## Finding the strain along [100] under uniaxial stress that gives Co3Cu2 (Immm) a chosen mean nearest-neighbour distance

For Co3Cu2 (Immm), I searched for the strain along [100] under uniaxial stress that gives a mean nearest-neighbour distance of 2.396 Å within 0.001 Å, using calculations with LDA in VASP. Runs were possible only at -1.6, -0.8, 0, +0.8 and +1.6 %, so I had to choose from these values.

My first run, at +0.8 %, gave 2.415 Å. The value so far was too high. Since stretching a crystal usually moves its atoms apart, I moved to −0.8 %, which gave 2.408 Å. That step was in the right direction, though not large enough, so I kept going to −1.6 %. There I got 2.396 Å. The result is within the tolerance, which ended the search after three runs.